## Matching a target band gap on the k-point mesh within crystals of space group Ama2 that contain oxygen

Aim: find which of 13 crystals of space group Ama2 that contain oxygen has a band gap on the k-point mesh of 2.7 eV, within 0.1 eV. The band gap on the k-point mesh is calculated with r2SCAN in VASP 6.6.1, one candidate at a time. These calculations start from structures relaxed with another method, PBE+U. A gap below 0.1 eV counts as zero. The mean atomic mass is already known for each candidate:

```
candidate    mean atomic mass (u)
Co2PbSb3O8                  58.45
Mn2BiSb3O8                  58.01
Cr2SnO4                     40.96
Ni2PbSb3O8                  58.42
Mn2PbO4                     54.44
Na2Mn2Si2O7                 24.92
K2Co2Ge2O7                  34.87
KMnAgO2                     46.78
VAuO2                       69.98
MnAg4O3                     66.80
Na2Co2Si2O7                 25.54
CaMnGe2O7                   32.02
SrMnSn2O7                   44.72
```

Guide for the search: in earlier results for crystals of space group Ama2 that contain oxygen, the band gap on the k-point mesh is mostly smaller where the mean atomic mass is higher.

The search starts with CaMnGe2O7. Result: 1.1 eV.

The result is too low. Next is a crystal with a lower mean atomic mass: Na2Mn2Si2O7, with 24.92 u. It gives 2.7 eV.

It meets the target of 2.7 eV within the tolerance. The search stops after two runs.